Crystals of space group C2/c that contain oxygen: locating a crystal with a prescribed minimum direct gap

To identify a crystal with a minimum direct gap of 4.444 eV (tolerance 0.200 eV) among 12 crystals of space group C2/c that contain oxygen, PBE calculations were run in VASP for one candidate at a time. Earlier calculations had given the volume per atom of every candidate. These values are collected in the following table.

```
candidate,volume per atom (Å³)
TaNbH2O6,13.0
NaAlSi2O6,10.4
Ag3PO4,14.5
KBiO2,20.3
Ag2PdP2O7,14.4
TiGa2O5,10.5
Na2TaNbO6,14.0
YTaO4,12.6
Al2SiO5,8.7
Li2HfO3,10.2
NaBiO2,16.1
GaAuO3,12.7
```

Earlier results for crystals of space group C2/c that contain oxygen showed that those with a larger volume per atom mostly had a smaller minimum direct gap. This guided the choice of candidates.

For Na2TaNbO6, the first crystal calculated, the result was 3.924 eV.

As the last result was too low, the search moved to a smaller volume per atom and took GaAuO3 (12.7 Å³), giving 1.593 eV.

Contrary to the expected trend, GaAuO3 gave a value further from the target, which showed that the volume per atom was not the sole factor. The search was continued. The next candidate, Al2SiO5, was chosen for its smaller volume per atom of 8.7 Å³, because the previous value was too low. It gave 5.561 eV.

A linear estimate from the two most recent results put the target near a volume per atom of 9.8 Å³. The closest remaining candidate was Li2HfO3, with 10.2 Å³, which yielded 4.457 eV.

With this result, the crystal that was looked for had been found.